Search among crystals with the wurtzite structure for a target band gap

A crystal with a band gap of 2.3 eV, to within 0.2 eV, is to be found among 10 crystals with the wurtzite structure. Each candidate is calculated in turn with TASK in VASP. The structures used here were obtained beforehand by relaxation with r2SCAN.

The following table gives the known mean atomic mass of each candidate.

```
candidate,mean atomic mass (u)
InN,64.41
ZnO,40.69
AlN,20.49
MgSe,51.64
GaP,50.35
GaN,41.87
CdSe,95.69
InBi,161.90
HgSe,139.78
SiGe,50.36
```

The choice was guided by earlier results for crystals with the wurtzite structure, in which the band gap is mostly smaller where the mean atomic mass is higher. The search begins with InN, which gives 0.6 eV. With the result too low, AlN is taken next, as its mean atomic mass of 20.49 u is lower. It gives 6.0 eV. A straight line through the last two results puts the target at a mean atomic mass of about 50.58 u. Of the remaining candidates, SiGe comes closest (50.36 u), and it gives 1.0 eV. A straight line through the last two results puts the target at a mean atomic mass of about 42.59 u. Of the remaining candidates, GaN comes closest with 41.87 u, and it gives 3.0 eV. The last value lies above the target. Moving to a higher mean atomic mass, GaP (50.35 u) is calculated, and 2.3 eV is obtained. The target 2.3 eV is thereby met, so this crystal was taken as the one looked for.